For Mg3Sb2 (P-3m1), we look for the share of Sb replaced by Bi that gives a density of 5.48 g/cm³ within 0.08 g/cm³. Each run is a calculation with PBE in GPAW. The setup permits calculations at 0, 25, 50, 75 and 100 %, and no other values can be chosen.

At 100 %, the calculation yields 5.72 g/cm³.

An initial value above the target, obtained at the limit of the range, left settings on only one side to try. Next was 75 %: 5.31 g/cm³. The results for the neighbouring settings 75 % and 100 % enclose the target of 5.48 g/cm³, but both miss the tolerance. Of the two, 75 % is closer, at 5.31 g/cm³. A linear fit between them suggests that the target would be met at about 85 %.